Screening crystals of space group C2/m for a target effective hole mass

Using GPAW with LDA, I went through 8 crystals of space group C2/m one at a time to find one with an effective hole mass of 0.28 mₑ, within 0.03 mₑ. The crystal structures were relaxed with rev-vdW-DF2 beforehand. From earlier calculations, the band gap of each candidate is already known:

```
candidate   band gap (eV)
CdSnI2Br2             1.6
PtSn3Se8              0.3
MnSbS3                0.3
Sn2H2Se               0.4
MnI2                  0.9
GeSnBi4Te8            0.4
ZnGeO2                0.8
BaSn2PbF8             3.8
```

Guide for the choice: in earlier results for crystals of space group C2/m, those with a larger band gap mostly also have a larger effective hole mass.

I started with BaSn2PbF8, which gives an effective hole mass of 2.58 mₑ.

Too high. Going to a smaller band gap, I picked PtSn3Se8 (0.3 eV), which gives 0.28 mₑ.

That is the one. Finished after two runs.